Finding the biaxial strain in the (100) plane that gives AlGa5As2P4 (Cm) the mean nearest-neighbour distance I want

The aim is to locate the biaxial strain in the (100) plane for which the mean nearest-neighbour distance of AlGa5As2P4 (Cm) comes to 2.3362 Å within 0.0020 Å, using PET-OMat-S+D3(BJ) in UPET. Keep in mind that the available settings are limited to -4.5, -3, -1.5 and 0 %.

At 0 %, the first result is 2.3721 Å. Because stretching a crystal usually moves its atoms apart, a result that is too high points toward −3 %. Running that setting gives 2.3483 Å. Drawing a straight line through the two most recent points puts the target near −4.5 %, so the next run is at −4.5 %, the closest setting available, and it yields 2.3363 Å. This is close enough to the target of 2.3362 Å, and the search ends after three runs.

For reference, here are all the runs described above, in the order I made them:

```
strain (%)  mean nearest-neighbour distance (Å)
0                                        2.3721
−3                                       2.3483
−4.5                                     2.3363
```